Control of the uniaxial stress of BaSe3 (P-42_1m) through the strain along [100] under uniaxial stress

This section determines the strain along [100] under uniaxial stress at which BaSe3 (P-42_1m) has a uniaxial stress of 1.0 GPa, to within 0.1 GPa, using LDA calculations in GPAW. I could run the calculations only at the following settings: -3, -1.5, +1.5 and +3 %.

A first run at −1.5 % resulted in −0.6 GPa.

The last result was too low, and because more stretching needs more tensile stress, the following run used +3 %. It returned 1.1 GPa.

This is within the tolerance, so the search ended there after two runs.